From a set of 11 crystals of space group R3, a crystal with a band gap of 1.25 eV is sought, with a tolerance of 0.05 eV. The band gap is computed for one candidate at a time using PBE in CP2K 2026.2. The formation energy of each candidate is known from earlier calculations and is listed below.

```json
[
  {"candidate": "Ru4SiSn3", "formation energy (eV/atom)": 0.01},
  {"candidate": "Ti2MnZnO6", "formation energy (eV/atom)": -2.44},
  {"candidate": "AlFeBiAsO6", "formation energy (eV/atom)": -1.53},
  {"candidate": "CoNi3Si4", "formation energy (eV/atom)": -0.41},
  {"candidate": "AlGa2InS6", "formation energy (eV/atom)": -0.67},
  {"candidate": "Ti3Nb3SnSb", "formation energy (eV/atom)": -0.25},
  {"candidate": "Na2NbBiO6", "formation energy (eV/atom)": -1.73},
  {"candidate": "TaNbCu2O6", "formation energy (eV/atom)": -1.95},
  {"candidate": "Na3TaH6O7", "formation energy (eV/atom)": -1.65},
  {"candidate": "Na2Nb2S3O3", "formation energy (eV/atom)": -1.56},
  {"candidate": "MgTiGeSnO6", "formation energy (eV/atom)": -2.02}
]
```

For crystals of space group R3, previous results indicate that the band gap is mostly smaller where the formation energy is higher. The next candidate is chosen on this basis.

Starting with Na2NbBiO6, the result obtained is 0.79 eV.

The value lies below the target. The search therefore moves to MgTiGeSnO6, whose formation energy of -2.02 eV/atom is lower, and obtains 1.10 eV.

As the result is too low, a candidate with a lower formation energy is taken next. For Ti2MnZnO6 (-2.44 eV/atom), the calculation gives 1.27 eV.

This crystal is therefore the one sought, and the search ends after three runs.